This search looked for the pressure that brought the minimum direct gap of Li2WSnO6 (P4/m) to 2.491 eV, with a tolerance of 0.008 eV, using WC in ABINIT 10.8.3. Before these calculations, the structures had been relaxed with PBEsol. Calculations could be carried out only at 0, 2.5, 5 and 10 GPa.

The first run, at 2.5 GPa, gave 2.535 eV. As the value exceeded the target and one run could not show the direction, a second run was made at 10 GPa. It returned 2.650 eV. A straight line through the last two runs reached the target at about -0.4 GPa. The nearest setting available was 0 GPa, which gave 2.493 eV. This met the tolerance, and no further runs were needed. In total, three runs were made.